The question considered is which pressure brings the c-axis phonon-limited resistivity at 300 K of Sn (I4_1/amd) to 11.6 μΩ cm, with a tolerance of 0.3 μΩ cm. It is answered by PBEsol calculations in the unnamed plane-wave code. Calculations are available only at the following settings: 0, 2, 4, 6 and 8 GPa.

Starting at 0 GPa, the value obtained is 14.0 μΩ cm. The search began at the end of the range of settings. That result exceeded the target, which leaves settings in only one direction. Accordingly, 4 GPa followed, with a result of 9.9 μΩ cm.

A linear estimate from the last two results places the target near 2.3 GPa. The closest setting, 2 GPa, gives 11.6 μΩ cm. As the result falls within the tolerance, the search is complete.